**Dependence of the distance to the site's neighbours of AlGa2N3 (Imm2) on share of Ga replaced by Sn**

This section finds, by PBEsol calculations in the unnamed plane-wave code, the share of Ga replaced by Sn at which the distance to the site's neighbours of AlGa2N3 (Imm2) comes within 0.009 Å of 2.118 Å. Calculations are available only at 0, 5.56, 10 and 25 %.

At 0 %, the calculation yields 1.949 Å. Run 1 was placed at a boundary setting and returned a value below the target. All remaining candidates lie on one side of it. The next run, at 10 %, returned 2.092 Å. The last step went in the right direction but not far enough. The next run, at 25 %, gives 2.124 Å. This meets the target within the tolerance. No further runs were made. The setting for exactly 2.118 Å, interpolated from the runs, is about 22.19 %.